For AlFeCo2 (Heusler), we ask which share of Al replaced by In gives a volume per atom of 11.1 Å³, with a tolerance of 0.1 Å³, and answer it with PBEsol runs in the unnamed code. Runs can be performed at 0, 33.3, 66.7 and 100 %, but not at any intermediate setting.

At 66.7 %, the first result is 12.2 Å³. Too high so far. To see which way to move, we add a run at 0 %, giving 11.1 Å³. This lies within the tolerance, which completes the search.